Goal of this workflow: among 11 crystals that contain caesium, find one whose band gap is within 0.100 eV of 4.784 eV. The candidates are calculated one at a time in VASP 6.6.1 at the HSEsol level. The structures used here were relaxed beforehand with PBE. The table below lists the mean atomic mass of each candidate, which is already known.

| candidate | mean atomic mass (u) |
|---|---|
| Cs2Fe2I3Cl3 (Cm) | 86 |
| CsNa2BO3 (Pmmn) | 34 |
| Cs2SnI3Br3 (Fmm2) | 112 |
| CsH (CsCl type) | 67 |
| CsScTeSe (Pmm2) | 96 |
| Cs3Rb3Br2O2 (Fmmm) | 85 |
| Cs2AgSbBr6 (Fm-3m) | 97 |
| Cs2SnPbI6 (P4/mmm) | 135 |
| Cs2InAgBr6 (Fm-3m) | 97 |
| CsCaCl3 (cubic perovskite) | 56 |
| Cs2SnPbCl6 (P4/mmm) | 80 |

Among crystals that contain caesium, a higher mean atomic mass has mostly gone with a smaller band gap in earlier results, and the search uses this to choose candidates. We start with CsH, which gives 3.351 eV. Below target. Going to a lower mean atomic mass, we calculate CsNa2BO3 (34 u) and get 4.793 eV. The result lies within the tolerance, which makes this crystal the answer.